The question is at which strain along [110] under uniaxial stress the minimum direct gap of SiC (zinc blende) reaches 5.34 eV, within 0.01 eV. This can be answered with calculations using G0W0@PBE in VASP. The atomic positions and cell shapes were taken from a prior PBEsol relaxation. Only the following settings can be run: 0, +1, +2 and +3 %.

At 0 % the result is 5.62 eV. The first run used a setting at one end of the range, and its value came out too high. That leaves only the settings on one side, so the next run uses +2 %. It gives 5.44 eV. Fitting a straight line to the last two runs gives roughly +3.1 %. Taking the nearest available setting, +3 %, the result is 5.34 eV. This result is close enough to 5.34 eV, and the search ends after three runs.